A crystal with the wanted minimum optical phonon frequency among crystals that contain silicon

To find a minimum optical phonon frequency of 68.71 cm⁻¹ within 6.00 cm⁻¹ among 13 crystals that contain silicon, we calculated the candidates one at a time with HSE06 in VASP.

From earlier calculations, the candidates have the following values of volume per atom:

| candidate | volume per atom (Å³) |
|---|---|
| InSiCN (P3m1) | 12.51 |
| SrSiO3 (cubic perovskite) | 9.75 |
| TaIrSi (half-Heusler) | 17.12 |
| SiGe (P-6m2) | 21.30 |
| HfSiO4 (I4_1/amd) | 10.66 |
| SiC (P-3m1) | 10.57 |
| ZnSiN2 (R-3m) | 8.50 |
| SrGaSiH (P3m1) | 18.78 |
| SiO2 (I-42d) | 15.50 |
| SiGe (P3m1) | 21.29 |
| SiPbO3 (cubic perovskite) | 10.14 |
| SiSn (P-3m1) | 26.98 |
| SiGe (P-3m1) | 21.31 |

The choice is guided by earlier results for crystals that contain silicon, where the minimum optical phonon frequency is mostly lower when the volume per atom is larger.

A first calculation for TaIrSi gives a minimum optical phonon frequency of 204.85 cm⁻¹.

That is too high, so next comes a crystal with a larger volume per atom: SiSn, at 26.98 Å³. It gives 49.66 cm⁻¹.

Since that is too low, we pick SiGe (P-3m1), whose volume per atom is smaller at 21.31 Å³. Its result is 67.11 cm⁻¹.

This crystal is the one we were after, and the search ends.